### Search over strain along [0001] under uniaxial stress for a prescribed mean nearest-neighbour distance of CrSi2 (P6_422)

Calculations with r2SCAN in GPAW 26.7.0 are carried out at several settings of strain along [0001] under uniaxial stress in order to determine where the mean nearest-neighbour distance of CrSi2 (P6_422) reaches 2.42 Å, within 0.01 Å. Runs can be carried out at -2.4, -1.2, 0, +1.2 and +2.4 % only.

Starting at -1.2 %, the value obtained is 2.44 Å.

At this stage the result is too high. It is known that stretching a crystal usually moves its atoms apart. The search therefore moves to -2.4 %, where the calculated value is 2.42 Å.

This is sufficiently close to 2.42 Å, and the search concludes at this point.